We look for the biaxial strain in the (100) plane at which Sr2SnO4 (I4/mmm) has an in-plane stress of -3.11 GPa, within 0.70 GPa, using PBEsol in VASP. Keep in mind that runs can be done only at -2.4, -1.2, +1.2 and +2.4 %.

At +1.2 %, the first result is 3.16 GPa.

Because more stretching needs more tensile stress, a value that is too high calls for -2.4 % next. This run gives -7.56 GPa.

A linear estimate from the last two runs puts the target near -0.9 %. We run at -1.2 %, the closest setting available, and get -3.56 GPa.

This result is close enough to -3.11 GPa, so we stop here.